The question here is at which pressure the lattice parameter c of SiPbP2 (P3m1) reaches 8.1533 Å, within 0.0300 Å. We answer it with r2SCAN+rVV10 calculations in VASP. Only the settings 0, 2, 4 and 8 GPa can be computed, and the search is restricted to these values.

The search begins at 0 GPa, with a result of 8.6312 Å. The result so far is too high, and pressure usually shortens the lattice parameters. On that basis the search continues with 2 GPa, which returns 8.3198 Å. Following a straight line through the last two runs leads to roughly 3.1 GPa. The closest available setting, 4 GPa, yields 8.1538 Å. The search stops at 4 GPa, where the result of 8.1538 Å meets the target. It took three runs in all.